## Finding the strain along [100] under uniaxial stress that gives Ti2NbCo9 (Cmmm) a chosen volume per atom

For Ti2NbCo9 (Cmmm), we need the strain along [100] under uniaxial stress at which its volume per atom comes to 11.18 Å³ within 0.01 Å³. We find it with PBEsol runs in VASP. Runs can only be done at 0, +1.2, +2.4 and +3.6 %.

First, at +3.6 %: 11.30 Å³. It is known that stretching a crystal usually gives it more volume. As the current value is too high, the search moves to +1.2 % and obtains 11.18 Å³. Since this falls within the tolerance, no further run is needed.